This section searches 12 crystals of space group Pmc2_1 for one whose density is 1.927 g/cm³, within 0.300 g/cm³. Each candidate is calculated separately with PET-OMat-S in UPET. For each candidate, the mean atomic mass is known in advance. The values are:

```
candidate  mean atomic mass (u)
TaSbO5                    54.67
PdPtSiGe                 100.55
MgCuO2                    29.96
ZnGeN2                    41.51
VPdSi2                    53.38
FePtB2                    68.14
ZrHfNb2N4                 63.94
PtIrGe2                  133.14
FeNiGe2                   64.95
Al4RuOs                   66.54
Ga2AsN                    57.09
TiSiO4                    23.32
```

Among crystals of space group Pmc2_1, earlier calculations indicate that those with a higher mean atomic mass generally also have a higher density, and the selection was made on this basis.

The first candidate is MgCuO2, with a calculated density of 4.146 g/cm³.

To lower the result, a candidate with a lower mean atomic mass is selected: TiSiO4 (23.32 u), giving 1.974 g/cm³.

This crystal is therefore the one sought.